The task is to find the pressure that brings the effective hole mass of CdF2 (fluorite) to 2.764 mₑ, within 0.004 mₑ. Each run uses WC in Quantum ESPRESSO. Runs are possible at 0, 3, 6, 9 and 12 GPa only.

The search begins at 0 GPa, which yields 2.755 mₑ.
The first result, from a setting at the end of the range, lies below the target. The remaining settings all lie on one side, and the search picks 6 GPa from them. This run returns 2.793 mₑ.
The target lies between the results at 0 GPa and 6 GPa, so the next run uses 3 GPa, which lies between them. It gives 2.777 mₑ.
No available setting meets the target of 2.764 mₑ. It lies between the results for the neighbouring settings 0 GPa and 3 GPa, neither of which comes close enough. The nearer one, 0 GPa, gives 2.755 mₑ, and linear interpolation places the target near 1.2 GPa.